We look for the biaxial strain in the (001) plane at which Cu12Sn3Sb (Pmm2) has a mean nearest-neighbour distance of 2.601 Å, within 0.001 Å, using r2SCAN in VASP. We can run the calculations at -1.5, -0.75, 0, +0.75 and +1.5 %, and at no other settings.

Starting at 0 %, we get 2.614 Å.

The value so far is too high. Since stretching a crystal usually moves its atoms apart, the next run uses -1.5 %, which gives 2.601 Å.

This meets the target of 2.601 Å within the tolerance, so no further runs are needed. In total the search took two runs.